Which of 12 crystals of two elements has a mean nearest-neighbour distance of 3.06 Å, within 0.04 Å? Candidates are calculated one by one with PBEsol in VASP. Candidates with their known mean atomic mass:

| candidate | mean atomic mass (u) |
|---|---|
| LuAl3 (P6_3/mmc) | 64 |
| Si6O (P-31c) | 26 |
| PdRu (P4/mmm) | 104 |
| CdCu2 (I4_1/amd) | 80 |
| TiGe (R-3m) | 60 |
| MoO3 (ReO3 type) | 36 |
| SrCd4 (I4/mmm) | 107 |
| YTe (WC type) | 108 |
| Si2C (Imm2) | 23 |
| AlNi3 (Cu3Au type) | 51 |
| InN (wurtzite) | 64 |
| GaRu (Pnma) | 85 |

Guide for the selection: in earlier results for crystals of two elements, mean atomic masses and mean nearest-neighbour distances mostly rise together.

Starting with SrCd4, the mean nearest-neighbour distance comes out as 2.95 Å. The result is below target, so YTe, with a higher mean atomic mass of 108 u, is next. It gives 3.07 Å. That matches the target of 3.06 Å, so this crystal is the answer. Search closed after two runs.